**Screening films with (101) faces for a chosen ionisation energy**

Among 11 films with (101) faces, we look for one whose ionisation energy equals 7.6 eV to within 0.1 eV. The ionisation energy is calculated with r2SCAN in the unnamed code, one candidate after another. Each candidate's mean nearest-neighbour distance is already available from earlier calculations, and the table below sets these values out.

```json
[
  {"candidate": "Bi2TeO2(101)", "crystal structure": "I4/mmm", "film": "11.4 Å", "mean nearest-neighbour distance (Å)": 2.389},
  {"candidate": "GdNbO4(101)", "crystal structure": "I4_1/a", "film": "14.2 Å", "mean nearest-neighbour distance (Å)": 1.942},
  {"candidate": "CaWO4(101)", "crystal structure": "I4_1/a", "film": "9.5 Å", "mean nearest-neighbour distance (Å)": 1.875},
  {"candidate": "CO2(101)", "crystal structure": "P4_12_12", "film": "9.9 Å", "mean nearest-neighbour distance (Å)": 1.299},
  {"candidate": "SrAlGaS4(101)", "crystal structure": "P4/nbm", "film": "9.2 Å", "mean nearest-neighbour distance (Å)": 2.313},
  {"candidate": "Ba3Lu2O6(101)", "crystal structure": "I4/mmm", "film": "8.4 Å", "mean nearest-neighbour distance (Å)": 2.248},
  {"candidate": "Sr3Al2O6(101)", "crystal structure": "I4/mmm", "film": "7.4 Å", "mean nearest-neighbour distance (Å)": 2.015},
  {"candidate": "ZrSO(101)", "crystal structure": "P4/nmm", "film": "9.3 Å", "mean nearest-neighbour distance (Å)": 2.272},
  {"candidate": "YVO4(101)", "crystal structure": "I4_1/a", "film": "9.1 Å", "mean nearest-neighbour distance (Å)": 1.798},
  {"candidate": "HfGeO4(101)", "crystal structure": "I4_1/a", "film": "4.4 Å", "mean nearest-neighbour distance (Å)": 1.791},
  {"candidate": "ZrO2(101)", "crystal structure": "P4_2/nmc", "film": "14.7 Å", "mean nearest-neighbour distance (Å)": 2.067}
]
```

Our choice is guided by earlier results for films with (101) faces, in which a larger mean nearest-neighbour distance mostly went along with a lower ionisation energy.

The search opens with GdNbO4(101), whose calculated ionisation energy is 5.7 eV. To raise the result, a candidate with a smaller mean nearest-neighbour distance is selected: HfGeO4(101) (1.791 Å), giving 7.3 eV. Since the value is too low, the search turns to a smaller mean nearest-neighbour distance, choosing CO2(101) (1.299 Å). It gives 9.8 eV. So the search comes to an end without finding the crystal. If the guiding rule holds, its mean nearest-neighbour distance ought to lie between 1.299 Å and 1.791 Å, and the results gathered so far agree with that, but no candidate we have not yet tried has a mean nearest-neighbour distance in this range. The closest value we obtained was 7.3 eV, for HfGeO4(101).